### Search for a target substitution energy among point defects in crystals that contain vanadium

Which of 9 point defects in crystals that contain vanadium has a substitution energy of 4.8 eV, within 0.2 eV? To answer this, the substitution energy is calculated for one candidate at a time with HSE06 in the unnamed code.

Known from earlier calculations, the distance to the site's neighbours of the candidates is as follows.

```
candidate  crystal structure                      defect  mean distance to neighbours (Å)
V2AuPdS4               P-3m1  Mn-doped, cell of 32 atoms                            2.281
V3Sn                   Pm-3n  Mo-doped, cell of 32 atoms                            2.865
VPt3                  I4/mmm  Au-doped, cell of 32 atoms                            2.793
VO2                 P4_2/mnm   S-doped, cell of 24 atoms                            2.398
V3Co                   Pm-3n  Pt-doped, cell of 32 atoms                            2.629
VB2                   P6/mmm  Al-doped, cell of 24 atoms                            1.927
V5S4                    I4/m   C-doped, cell of 27 atoms                            2.151
ScVO4               I4_1/amd  Se-doped, cell of 36 atoms                            2.183
VRh                   P4/mmm  Mn-doped, cell of 32 atoms                            2.572
```

Guided by earlier results for point defects in crystals that contain vanadium, in which a larger distance to the site's neighbours mostly came with a lower substitution energy, the search picks its candidates accordingly.

First in line is Au-doped VPt3. Its calculated substitution energy is 0.4 eV. A smaller distance to the site's neighbours is needed after this low result, and Se-doped ScVO4, at 2.183 Å, is calculated next, giving 4.9 eV. That crystal meets the target of 4.8 eV, and the search stops here.